**Selecting from crystals that contain titanium by volume per atom**

Among 13 crystals that contain titanium, we looked for a volume per atom of 13.979 Å³, within 0.300 Å³. The volume per atom was computed with PBE in VASP 6.6.1 for one candidate at a time.

The mean atomic mass of each candidate is known and given in the table.

```
candidate,mean atomic mass (u)
ZrTi2Pb3O9 (P4mm),64
Ti3Fe5B2 (P4/mbm),44
ZrTiS4 (P2_1),45
Ti3Al2Mo3C4 (P3m1),44
MgTiO3 (cubic perovskite),24
TiTa3Cr2C6 (P3),64
ZrTiGe2 (R-3m),71
BaTiInSi2 (Cmmm),71
TiV2AlC2 (P6_3/mmc),33
ZrTi2TaN4 (P4mm),53
BaTi2PbO6 (Pmm2),54
Mg2TiCrO6 (P4/mmm),24
TiNbSiC (R3m),45
```

For crystals that contain titanium, earlier results show that the volume per atom is mostly larger where the mean atomic mass is higher. The search made use of this.

We began with ZrTi2Pb3O9, which gives 14.365 Å³.

The result exceeds the target. BaTi2PbO6, with its lower mean atomic mass of 54 u, gives 14.029 Å³.

The result is within the tolerance, so the search ends with this crystal after two runs.